Biaxial strain in the (001) plane needed for the target volume per atom of ZrHf2Ti2N5 (I4/mmm)

This report tracks a search for the biaxial strain in the (001) plane that brings the volume per atom of ZrHf2Ti2N5 (I4/mmm) to 10.877 Å³ within 0.030 Å³, using PBEsol in VASP 6.6.1. The available settings are limited to -1.5, -0.75, 0, +0.75 and +1.5 %.

Run 1 at 0 % gives 10.747 Å³.
It is known that stretching a crystal usually gives it more volume. With the value too low, the next setting is +1.5 %, and it gives 11.002 Å³.
By a straight line through the last two points, the target lies near +0.76 %. At +0.75 %, the closest available, the result is 10.874 Å³.
That lies within tolerance of the target of 10.877 Å³. The search ends after three runs.